The task is to find, among 10 crystals of three elements, a crystal with a longitudinal speed of sound of 2.754 km/s, to within 0.200 km/s. Each candidate is calculated separately with SevenNet-0 in SevenNet. Each candidate comes with a known mean atomic mass, as listed here.

```
candidate,mean atomic mass (u)
TiSiC2 (R3m),24.99
CaTa2O6 (Fm-3m),55.33
ScInN2 (P3m1),46.95
AlRu2Si (P4/mmm),64.30
ZrNiSn (half-Heusler),89.54
ZnPdO2 (Pmna),50.95
FeAuSe2 (R3m),102.69
AlInO3 (R-3c),37.96
MgGa2Te4 (I-4),96.31
Zr2InC (P6_3/mmc),77.32
```

In earlier results for crystals of three elements, crystals with a higher mean atomic mass mostly show a lower longitudinal speed of sound. The choice of candidate follows this trend. The first candidate is AlRu2Si, which gives 6.371 km/s. That is too high, so next we pick a crystal with a higher mean atomic mass: FeAuSe2, at 102.69 u. It gives 2.621 km/s. That value is near enough to the target, and we stop here with this crystal.